Biaxial strain in the (10-10) plane needed for a chosen strain normal to the plane in Nb2AlN (P6_3/mmc)

This search finds the biaxial strain in the (10-10) plane for which the strain normal to the plane of Nb2AlN (P6_3/mmc) equals -2.092 % within 0.200 %. Calculations: r2SCAN, the unnamed code. We can only run the calculations at -2.4, -1.2, +1.2 and +2.4 %.

The first run, at +1.2 %, gives -0.913 %. The current value is too high, and a crystal that is stretched in a plane usually gets thinner across it. We therefore try +2.4 % and get -1.999 %. That matches -2.092 % within the tolerance, and the search is done.